### Screening crystals of space group I4/mmm by volume per atom

Using optB88-vdW in SIESTA, we calculate the volume per atom of 15 crystals of space group I4/mmm one at a time until one lies within 0.4 Å³ of 12.4 Å³. Below, the candidates are listed with their known mean atomic mass.

\begin{tabular}{lr}
\hline
candidate & mean atomic mass (u) \\
\hline
Al2Ru & 51.68 \\
Mg2ZnO3 & 27.00 \\
BaO2 & 56.44 \\
Cd2Pd & 110.41 \\
ZnPb2Se3 & 119.45 \\
TiGa3 & 64.26 \\
NbSi2 & 49.69 \\
TaSi2 & 79.04 \\
CsO2 & 54.97 \\
BaCr2As2 & 78.23 \\
BaFe2As2 & 79.77 \\
Cd3Se2S & 87.87 \\
Na5Ag3O4 & 41.88 \\
CaO2 & 24.03 \\
VSi2 & 35.70 \\
\hline
\end{tabular}

Within crystals of space group I4/mmm, earlier results show that the volume per atom is mostly larger when the mean atomic mass is higher. Candidates are chosen with this in mind.

The first candidate is TiGa3. Its volume per atom comes out as 16.2 Å³. The value is too high. Na5Ag3O4, with a lower mean atomic mass of 41.88 u, comes next and gives 16.0 Å³. We need a lower value and therefore a lower mean atomic mass. The next candidate, CaO2 (24.03 u), yields 12.4 Å³. This is the crystal the search was looking for.